Search across crystals of three elements for a given longitudinal speed of sound

Target: a longitudinal speed of sound of 3.70 km/s, within 0.20 km/s, among 12 crystals of three elements. Candidates are calculated sequentially with PBEsol in the unnamed plane-wave code. The volume per atom of each candidate is known from earlier calculations and is listed below.

| candidate | structure | volume per atom (Å³) |
|---|---|---|
| MgZn2O3 | P3m1 | 11.8 |
| In4SbP3 | P-43m | 27.5 |
| Li2PbF6 | P321 | 12.1 |
| Lu3NbO7 | Cmcm | 12.3 |
| NbNi2Si2 | I4/mmm | 12.7 |
| TiTaSi4 | P2/c | 14.0 |
| YIn3C3 | P6_3/mmc | 16.0 |
| Al4PN3 | P3m1 | 12.5 |
| Si4SnC5 | P3m1 | 11.4 |
| SiGe2Sn3 | P3m1 | 28.0 |
| Si3Sn3N8 | Cc | 13.4 |
| TaSi3C4 | P3m1 | 11.2 |

Among crystals of three elements, a larger volume per atom has mostly gone with a lower longitudinal speed of sound in earlier results. The search uses this to decide which candidate to try. The first candidate is Li2PbF6, with a calculated longitudinal speed of sound of 3.41 km/s. Too low. The next choice is TaSi3C4, whose volume per atom of 11.2 Å³ is smaller, and it yields 8.02 km/s. The result lies above the target. We therefore move to a larger volume per atom and try MgZn2O3 (11.8 Å³), which gives 6.36 km/s. The search ends here without a match. On the basis of the results so far and the rule guiding the search, the wanted crystal should have a volume per atom between 11.8 Å³ and 12.1 Å³, but none of the candidates not yet calculated falls in that range. The closest result was that of Li2PbF6, at 3.41 km/s.